### Locating a target formation energy among crystals that contain zinc

Calculations with PBEsol in VASP, made for one candidate at a time, are to find which of 12 crystals that contain zinc has a formation energy of −1.3522 eV/atom, within 0.0600 eV/atom.

Earlier calculations give the mean nearest-neighbour distance of each candidate, as listed below.

```
candidate         structure  mean nearest-neighbour distance (Å)
Zr2Zn                I4/mmm                                2.886
ZnAgP          half-Heusler                                2.557
Zn5CoO6                P3m1                                1.965
ZnCu2SiSe4            I-42m                                2.351
ZnNiW6                 Pm-3                                2.524
Zn3AuSbO6              R-3c                                1.965
Mg5ZnHg2Te4S4            P1                                2.527
MgZn2Si2GeP6             Cm                                2.271
TiZnAg2O4             P-3m1                                2.011
Zn2SeS               Pmn2_1                                2.349
Zn2Cd4Se5S             P3m1                                2.514
ZnGaSb         half-Heusler                                2.805
```

Among crystals that contain zinc, a larger mean nearest-neighbour distance has mostly gone together with a higher formation energy in earlier results, and the choice of candidates follows this trend.

The calculation for the first candidate, Zr2Zn, yields −0.1763 eV/atom. The value exceeds the target, so the search moves to a smaller mean nearest-neighbour distance, taking MgZn2Si2GeP6 (2.271 Å). Its result is −0.1614 eV/atom. The value for MgZn2Si2GeP6 departs from the target, which the rule of thumb did not predict. The mean nearest-neighbour distance is thus not all that counts, and the search proceeds. Since the value is too high, Zn5CoO6 is chosen next for its smaller mean nearest-neighbour distance of 1.965 Å. It yields −1.3351 eV/atom. It is thus the crystal that was looked for.